### Crystals of space group Amm2 and their band gaps: finding the one we needed

The question was which of 11 crystals of space group Amm2 had a band gap of 4.435 eV, within 0.200 eV. We calculated the band gap one candidate at a time, with PBE0@PBE in GPAW 26.7.0. The geometries came from an earlier relaxation with PBEsol.

What we knew going in was the mean atomic mass of each candidate, shown below.

```
candidate   mean atomic mass (u)
Ga4As3P                       67
Zn3CdTe2S2                    78
Li5PS4Cl2                     22
TaPb2SbO6                     81
Zn3CdO4                       47
KNbO3                         36
Zr3HfS8                       59
CaCdS2O8                      29
Li4TaAlO6                     28
ZnCdS2O8                      31
BaSiO3                        43
```

Earlier work on crystals of space group Amm2 had shown that a higher mean atomic mass mostly meant a smaller band gap, so we chose accordingly.

First up was CaCdS2O8. Its band gap was 6.327 eV. The value was too high. Next came Zn3CdO4, a crystal with a higher mean atomic mass (47 u), and it gave 2.697 eV. Joining the last two results with a straight line, we put the target at a mean atomic mass of roughly 38 u. We took KNbO3, the closest one left at 36 u, and got 4.489 eV. That result met the target, and we were done after three runs.